This search concerns RbTe (Pbam) and its mean nearest-neighbour distance. The target is 3.1590 Å, with a tolerance of 0.0005 Å. The setting to vary is the strain along [100] under uniaxial stress, and the runs use LDA in CP2K. Runs can be carried out at 0, +0.8, +1.6 and +2.4 % and at no other settings.

We begin with a run at 0 %. This gives 3.1522 Å. The last value was too low. It is known that stretching a crystal usually moves its atoms apart. We therefore try +1.6 %. With this setting the result is 3.1593 Å. The result falls inside the tolerance. The search is complete.